The aim is a mean nearest-neighbour distance of 2.2839 Å for YSc2In2N5 (R3m), within 0.0010 Å, and the setting to vary is the biaxial strain in the (0001) plane. Each run is an LDA calculation in VASP 6.6.1. Keep in mind that the only settings I am able to compute are 0, +0.8, +1.6 and +2.4 %.

Starting at 0 %, I find 2.2756 Å.

Since the value is too low and stretching a crystal usually moves its atoms apart, I shift to +0.8 %. The result there is 2.2843 Å. The result lies within the tolerance of the target, so I am done after two runs.